The question is which pressure brings the Poisson's ratio of SrS (rock salt) to 0.250, within 0.002. It is answered by PBEsol calculations carried out with VASP 6.6.1. Runs are available at 0, 1, 2, 3 and 4 GPa and at no intermediate or further settings.

The run at 0 GPa is the first and gives 0.233. The first run used a setting at one end of the available range, and the result was too low. Only settings on one side are therefore left, and 1 GPa was run next. It gave 0.242. Drawing a straight line through the last two points puts the target near 1.9 GPa. The run at 2 GPa, the nearest available setting, gives 0.250. This meets the target within the tolerance. The search stops here, with three runs made in total.